## The extinction coefficient at 193 nm of Mg3BN3 (P4/mmm) as a function of biaxial strain in the (001) plane: search for the target value

Sought is the biaxial strain in the (001) plane at which Mg3BN3 (P4/mmm) has an extinction coefficient at 193 nm of 0.566, within 0.006. Calculations with mBJ in VASP are used. Relaxation of the crystal structures had been carried out with HSE06 in advance. Only -2, -1, 0, +1 and +2 % are supported as settings for new runs.

The first run, at 0 %, gives 0.481. This is too low, and the direction is not yet known, so a second run is made at +1 %. It gives 0.525. From a straight line through the last two results, the target is expected at about +1.9 %. The run at +2 %, the nearest possible, gives 0.569. With this, 0.566 is matched within the tolerance after three runs, and the search is closed.